The search covers 16 crystals that contain tin. The goal is a band gap within 0.1 eV of 3.1 eV, computed with vdW-DF-cx in SIESTA for one candidate after another.

Earlier calculations give the mean nearest-neighbour distance of each candidate:

```
candidate    structure  mean nearest-neighbour distance (Å)
Zr10AlCd6Sn      P-31m                                2.895
TaSn          P6_3/mmc                                2.741
Si3SnC4           P3m1                                1.923
GeSnO4          P2_1/c                                1.944
TiSnF8            Cmmm                                1.893
SrSnO3          P4/mbm                                2.183
OsSnSe          Pmn2_1                                2.528
MgSnS2            P4mm                                2.586
Ni2CuSn           Pmm2                                2.576
HfCd2SnO6         C2/m                                2.099
Sc2GeSnO7           Cm                                1.907
PbSnS2            R-3m                                2.930
MgSnO2          P2_1/m                                2.067
ZnCdSnO4          Pmma                                2.049
SiGe2Sn          P-4m2                                2.513
SnPbTeSe        P4/mmm                                3.134
```

Earlier calculations on crystals that contain tin show mean nearest-neighbour distances and band gaps mostly moving in opposite directions: a larger mean nearest-neighbour distance tends to come with a smaller band gap. The search relies on this.

We begin with MgSnO2. Its band gap comes out as 1.8 eV.

The value is too low. Moving to a smaller mean nearest-neighbour distance, we take TiSnF8, whose mean nearest-neighbour distance is 1.893 Å, and obtain 3.8 eV.

By a linear estimate, the target corresponds to a mean nearest-neighbour distance of about 1.954 Å. The next candidate is GeSnO4, nearest at 1.944 Å, which gives 0.5 eV.

Since the value falls short of the target, we pick Sc2GeSnO7, with a smaller mean nearest-neighbour distance of 1.907 Å. Its result is 3.1 eV.

With this result, the crystal fits the target of 3.1 eV, and no further candidates are needed. The search took four runs.